## Control of minimum direct gap in TiO2 (Pbca) by shear strain between [010] and [001]

Problem: determine the shear strain between [010] and [001] that gives TiO2 (Pbca) a minimum direct gap of 2.435 eV ± 0.010 eV. Method: PBEsol, as run in Quantum ESPRESSO 7.5. Only the settings 0, +2.25, +4.5 and +6.75 % can be computed.

The first run, at 0 %, gives 2.335 eV. Since the first run sat at the end of the available range and fell short of the target, the remaining candidates all lie on one side. +2.25 % is taken next and yields 2.360 eV.

Continuing in the same direction, the next run is at +4.5 %, giving 2.430 eV. The result lies within the tolerance of the target value, and the search stops after three runs.